Among 13 crystals of four elements, one with a minimum direct gap of 2.548 eV within 0.100 eV is sought. PBEsol calculations in VASP treat one candidate at a time.

Earlier calculations provide the formation energy for all candidates, as shown here.

| candidate | structure | formation energy (eV/atom) |
|---|---|---|
| ScGaAg2S4 | I-42m | −0.79 |
| YTaNi2Sn2 | R3m | −0.54 |
| B2AsPO8 | I-4 | −2.09 |
| Sc2TaNbO8 | Immm | −3.19 |
| KScZr2O6 | Amm2 | −3.13 |
| Cd4Pb4SeS7 | Cm | −0.46 |
| CaPb3Se2S2 | R-3m | −0.91 |
| Zr2SnPb3O9 | Cmmm | −2.19 |
| BaCdC2O6 | R-3m | −1.85 |
| SrCdSbF | P4/nmm | −1.77 |
| ZnCd3SeS3 | Pm | −0.64 |
| NaLaTi2O6 | Fm-3m | −3.12 |
| Cd4Te2SeS | P-42m | −0.46 |

In earlier results for crystals of four elements, those whose formation energy is higher mostly have a smaller minimum direct gap. The selection follows this rule, restricted to crystals of four elements. Starting with KScZr2O6, the calculated minimum direct gap is 3.753 eV. Above target, so a higher formation energy is needed. Zr2SnPb3O9, at −2.19 eV/atom, gives 2.535 eV. The value lies within the tolerance, so this crystal is the answer to the search.